Finding a crystal with a set volume per atom among crystals that contain gallium

Which of these 11 crystals that contain gallium has a volume per atom of 30.3 Å³, to within 0.7 Å³? We work through them one at a time with PBE in VASP 6.6.1.

The table below lists the mean atomic mass of each candidate, which is already known.

| candidate | mean atomic mass (u) |
|---|---|
| Sc3GaTe5Se (Pm) | 92 |
| GdGa3B4O12 (R32) | 30 |
| SrYGaO4 (I4mm) | 44 |
| Ti3Ga (P6_3/mmc) | 53 |
| AlGa7SbP7 (Cm) | 53 |
| Al3Ga2N5 (R-3m) | 29 |
| AlGaBAs3 (C222_1) | 55 |
| Nd3Mn4Ga4 (I-43m) | 85 |
| Ga2FeCo2 (Pmma) | 63 |
| Sr2GaAuO4 (P4/mmm) | 63 |
| TiAl2GaSb2As2 (P-4m2) | 71 |

For crystals that contain gallium, earlier results show a volume per atom that is mostly larger where the mean atomic mass is higher. We let this guide which candidate to try.

We begin with Al3Ga2N5 and obtain 9.0 Å³. Below target, so we go to Sc3GaTe5Se, whose mean atomic mass is higher at 92 u. Result: 30.5 Å³. That meets the target of 30.3 Å³ within the tolerance, and the search stops here.